Question: at which biaxial strain in the (010) plane does the minimum direct gap of MgZn2CdO4 (Pm) reach 0.80 eV, within 0.01 eV? I answer it with PBEsol calculations in VASP. The settings available to me are -1, 0, +1 and +2 %, and no others.

Starting point: 0 %, giving 0.76 eV.

That is too low, and one run does not tell me which way to move, so I try +1 % next. It gives 0.71 eV.

From a straight line through the last two runs the target should lie at about -0.8 %. At -1 %, the closest I can use, I get 0.80 eV.

That is within the tolerance, so I stop here after three runs.